### A target density among crystals that contain cadmium

The task is to find which of 10 crystals that contain cadmium has a density of 4.8 g/cm³, within 0.1 g/cm³. The density is calculated for one candidate at a time with PET-MAD-S 1.6 in UPET.

The known mean atomic mass of the candidates is as follows.

| candidate | mean atomic mass (u) |
|---|---|
| ZnCd2TeSe2 (Cm) | 96.0 |
| Mg3Zn3CdHg5S12 (P31m) | 73.7 |
| Cd7Se5S2 (Immm) | 89.0 |
| Cd2TeS (Pmmn) | 96.1 |
| CdBi2 (I4_122) | 176.8 |
| CaCdF4 (R-3m) | 38.1 |
| MgCdSe2 (P3m1) | 73.7 |
| Ga2CdSe4 (I-4) | 81.1 |
| AlGa2Cd3Bi3Te3 (Cc) | 126.1 |
| CdSnP2 (I-42d) | 73.3 |

In crystals that contain cadmium, the density is mostly higher when the mean atomic mass is higher, as earlier results show. The search uses this trend to pick candidates.

Calculation of Cd2TeS comes first and gives 6.6 g/cm³. To lower the result, the search moves to a lower mean atomic mass, choosing CaCdF4 (38.1 u). Its result is 4.8 g/cm³. That is within the tolerance, which ends the search with this crystal.